The aim is to find, among 11 films with (001) faces, a crystal whose ionisation energy is 6.3 eV to within 0.1 eV. Candidates were calculated one after another using PBE in VASP 6.6.1. The table below gives, for each candidate, the mean nearest-neighbour distance obtained in earlier calculations.

| candidate | crystal structure | film | mean nearest-neighbour distance (Å) |
|---|---|---|---|
| TiS2(001) | Fd-3m | 4.9 Å | 2.299 |
| AgCl(001) | rock salt | 14.0 Å | 2.779 |
| GeSnO4(001) | P2_1/c | 5.0 Å | 1.840 |
| PbS(001) | rock salt | 15.1 Å | 2.859 |
| MgZnO2(001) | I4_1/amd | 8.6 Å | 2.122 |
| LuNbO4(001) | P2_1 | 5.3 Å | 2.015 |
| SnS2(001) | Fd-3m | 5.3 Å | 2.496 |
| Al2O3(001) | C2/m | 22.0 Å | 1.789 |
| MgTa2O6(001) | P4_2/mnm | 9.3 Å | 1.896 |
| CdSnO3(001) | C2/m | 21.6 Å | 2.083 |
| NaTaO3(001) | Pnma | 11.1 Å | 2.007 |

Earlier results for films with (001) faces show that those with a larger mean nearest-neighbour distance mostly have a lower ionisation energy. This tendency guides the choice of the next candidate. The search begins with LuNbO4(001), which gives 3.9 eV. The next candidate is Al2O3(001), selected for its smaller mean nearest-neighbour distance of 1.789 Å, since the previous value was too low. Its result is 6.5 eV. Linear estimate from the last two results: a mean nearest-neighbour distance of about 1.806 Å. The closest remaining candidate is GeSnO4(001), at 1.840 Å. It gives 7.4 eV. Contrary to the rule of thumb, the result for GeSnO4(001) moved away from the target, so the mean nearest-neighbour distance is evidently not the only factor. The search continues. The next candidate is NaTaO3(001), selected for its larger mean nearest-neighbour distance of 2.007 Å, since the previous value was too high. Its result is 6.3 eV. This is the crystal that was looked for, and the search concludes after four runs.